Calculations with PBEsol in Quantum ESPRESSO 7.5 are used to find the thickness of a film with (010) faces at which the mean nearest-neighbour distance of Ta3CN2 (Amm2) equals 2.065 Å to within 0.002 Å. Only the settings 4.6, 9.2, 13.7 and 18.3 Å were available for the runs.

At 9.2 Å, the first run yields 2.045 Å. This is too low, and a single run does not show which way to go, so a second run is made at 18.3 Å. It gives 2.064 Å. Since this result is close enough to the target of 2.065 Å, the search ends.